Problem: for TiV3Mo8 (P-4m2), which share of V replaced by Hf brings the mean nearest-neighbour distance to 2.783 Å within 0.004 Å? Each trial is a PET-OMat-S calculation in UPET. The search is restricted to 0, 33.3, 66.7 and 100 %, since no other settings can be run.

Run 1, at 100 %, gives 2.801 Å. An end setting was used first and its value is too high. Only one side is left to search, and 33.3 % comes next, with 2.737 Å. A linear estimate gives about 81 %. The nearest setting that can be run is 66.7 %. It gives 2.784 Å. Answer: 66.7 %, which gives 2.784 Å. Three runs were needed in all.